# The volume per atom across crystals of four elements and the search for a match

We searched 13 crystals of four elements for a volume per atom of 12.961 Å³ (within 0.700 Å³). The volume per atom of each candidate was computed in turn with PBEsol in GPAW 26.7.0.

The mean atomic mass of each candidate is already available, as the following table shows.

| candidate | structure | mean atomic mass (u) |
|---|---|---|
| YMgScOs | F-43m | 87.10 |
| BaSrTi2O6 | Pm | 41.67 |
| ZrTiPb2O6 | I4mm | 64.95 |
| HfMoPbO6 | F-43m | 64.18 |
| LaYTi2O6 | P4/mmm | 41.95 |
| InCuAgRh | Pmmm | 97.29 |
| TaNb2CN2 | P-6m2 | 67.80 |
| Zr2TiVSi8 | P2 | 42.16 |
| KLaTiO4 | P4/nmm | 41.41 |
| Ba2YInSe5 | Cmc2_1 | 97.03 |
| Zn3BeSeS3 | P3m1 | 47.54 |
| GaInSbAs | R3m | 95.31 |
| CeIn3Cd2Rh | P-4m2 | 116.04 |

For crystals of four elements, earlier results indicate that the volume per atom is mostly larger where the mean atomic mass is higher. We rely on this when choosing candidates.

The first candidate is InCuAgRh, with a volume per atom of 15.312 Å³. The result exceeds the target, which points to a lower mean atomic mass. We therefore take YMgScOs (87.10 u) and obtain 19.657 Å³. The rule of thumb fails for YMgScOs, whose result moved away from the target. The mean atomic mass is clearly not all that counts, but we keep going. Since the value is too high, the next candidate should have a lower mean atomic mass. We chose HfMoPbO6, with 64.18 u, and found 13.932 Å³. The value lies above the target, so we move to Zn3BeSeS3, whose lower mean atomic mass of 47.54 u should help. It gives 18.748 Å³. Zn3BeSeS3 does not follow the rule of thumb: its result lies further from the target, so the mean atomic mass is not the whole story. The search continues. Since the value is too high, the next candidate should have a lower mean atomic mass. We chose BaSrTi2O6, with 41.67 u, and found 12.300 Å³. That result lies within the tolerance, which makes this crystal the one sought. The search took five runs in total.